## Finding the pressure that gives Al2SbP (R3m) its wanted mean nearest-neighbour distance

This search targets a mean nearest-neighbour distance of 2.4606 Å, within 0.0010 Å, for Al2SbP (R3m). The variable is the pressure, and RPBE calculations in VASP supply each value. We restrict the runs to 0, 0.5, 1 and 2 GPa, and no intermediate settings are computed.

At 0 GPa, the first calculation yields 2.4843 Å. The search now has a value that is too high. Because pressure usually brings the atoms closer together, it turns to 0.5 GPa, and this run produces 2.4779 Å. The linear estimate from the last two runs points to about 1.85 GPa. We run the nearest available setting, 2 GPa, and obtain 2.4599 Å. The value now falls within the tolerance, which ends the search after three runs.